Finding the biaxial strain in the (001) plane that gives YScTa2O8 (P2) a set minimum direct gap

Task: find the biaxial strain in the (001) plane at which the minimum direct gap of YScTa2O8 (P2) reaches 5.74 eV within 0.01 eV, using HSEsol calculations in VASP. All structures had been relaxed with PBEsol first. Only the settings -1.6, -0.8, 0, +0.8 and +1.6 % are available for runs.

First, at −0.8 %, the result is 5.79 eV.

The value exceeds the target. A second run at −1.6 %, to find the direction, gives 5.80 eV.

Wrong direction, so the next run goes to the other side, at 0 %: 5.77 eV.

A linear estimate puts the target at about +1.60 %, so +1.6 % is next and gives 5.72 eV.

A straight line through the last two runs reaches the target near +0.96 %. The nearest available setting, +0.8 %, gives 5.74 eV.

This is within the tolerance of the target, so the search ends.